## Finding the pressure that gives MgCu2F12 (P-4m2) a set band gap

VASP 6.6.1 calculations with optB88-vdW guide the search. The target is a band gap of 0.21 eV for MgCu2F12 (P-4m2), within 0.01 eV. We vary the pressure. The crystal structures come from an earlier relaxation with r2SCAN+D3(BJ). We restrict the search to the settings we can compute, which are 0, 0.5, 1 and 2 GPa.

We start at 2 GPa. The result is 0.15 eV.

With the first run placed at the extreme end of the range and its result too low, the search could only move in one direction. 0.5 GPa was therefore tried next, giving 0.21 eV.

This lies within the tolerance of the target, so the search ends.